The search covers 14 films with (11-20) faces. Target: an ionisation energy of 5.53 eV, within 0.07 eV. Each run is one PBE+D3 calculation in CP2K for one candidate. The crystal structures were relaxed beforehand with PBE. We already know the band gap of every candidate from earlier calculations. Here they are.

\begin{tabular}{lrrr}
\hline
candidate & crystal structure & film & band gap (eV) \\
\hline
Al5As4P(11-20) & R3m & 8.0 Å & 1.23 \\
LiGaAsI(11-20) & R3m & 12.4 Å & 1.09 \\
AlGaInN3(11-20) & P3m1 & 4.9 Å & 0.75 \\
CsGeBr3(11-20) & R3m & 16.0 Å & 2.06 \\
K4ZnP2(11-20) & R-3m & 11.3 Å & 0.53 \\
Ge5Sn(11-20) & P3m1 & 4.2 Å, H-capped & 1.65 \\
Li3P(11-20) & P6\_3/mmc & 10.6 Å & 0.99 \\
Al2Ga3As3P2(11-20) & R3m & 6.0 Å & 0.41 \\
Ga2In2AsP3(11-20) & R3m & 6.1 Å & 0.57 \\
ZnCdTeSe(11-20) & R3m & 4.4 Å & 2.15 \\
ZnAlInO4(11-20) & R3m & 8.2 Å & 1.64 \\
GaInSb2(11-20) & R3m & 9.1 Å & 0.64 \\
ZnGeO3(11-20) & R3c & 7.6 Å & 1.46 \\
In3Sb2P(11-20) & P3m1 & 9.1 Å & 0.79 \\
\hline
\end{tabular}

Earlier results for films with (11-20) faces give a useful rule. A larger band gap mostly comes with a higher ionisation energy. So the band gap guides the choice. First candidate: Al2Ga3As3P2(11-20). Result: 5.36 eV. The result is below the target. Next: a crystal with a larger band gap, namely K4ZnP2(11-20) (0.53 eV). Result: 2.70 eV. The result for K4ZnP2(11-20) moved away from the target. This goes against the rule of thumb. So band gap is not all that counts. The search goes on. Since the result is too low, we choose a crystal with a larger band gap. This is ZnCdTeSe(11-20), at 2.15 eV. Its result is 5.47 eV. So the search ends with this crystal, close enough to 5.53 eV.